This section describes a search for the biaxial strain in the (0001) plane that brings the mean nearest-neighbour distance of SiSn (P-6m2) to 2.521 Å, within a tolerance of 0.001 Å. All runs used PET-OMat-S in UPET. The setting can take only the values 0, +0.75, +1.5 and +2.25 %, and no other values were available for the calculations.

We started at 0 %, which gives 2.505 Å. Our value is too low. We know that stretching a crystal usually moves its atoms apart, so the next setting to try is +0.75 %, and it yields 2.513 Å. A straight line through the last two runs reaches the target at about +1.50 %. The nearest available setting is +1.5 %, which gives 2.521 Å. With this, the target of 2.521 Å is met within the tolerance, and the search is finished after three runs.